**Which thickness of a film with (110) faces brings MgCdSe2 (I-42d) to the wanted minimum direct gap**

You wanted to know at which thickness of a film with (110) faces MgCdSe2 (I-42d) has a minimum direct gap of 1.93 eV, to within 0.03 eV. I ran PBEsol in VASP at several settings to find out. The setup allows runs at 4.2, 6.4, 8.5 and 10.6 Å, but not at any other setting.

Starting at 4.2 Å, the calculation gave 2.44 eV.

After the first result came back too high at an end of the range, the search could only go one way. 8.5 Å was next in line and returned 2.03 eV.

That went the right way but not far enough, so I went further, to 10.6 Å. It gave 1.92 eV.

That was close enough, so the search ended after three runs.